For GeC (R-3m), the pressure is varied until the lattice parameter a comes within 0.001 Å of 3.156 Å, with each setting calculated in CP2K 2026.2 at the LDA level. Calculations can be performed only at 0, 1.5, 3, 4.5 and 6 GPa.

The first run is made at 0 GPa and gives 3.171 Å. The value obtained so far is too high. Since pressure usually shortens the lattice parameters, the next run is made with 3 GPa, which gives 3.161 Å.

From a linear estimate based on the last two results, the target is expected near 4.5 GPa. The closest setting that can be used is 4.5 GPa, where 3.156 Å is obtained. The search therefore ends, the target of 3.156 Å having been reached within the tolerance after three runs.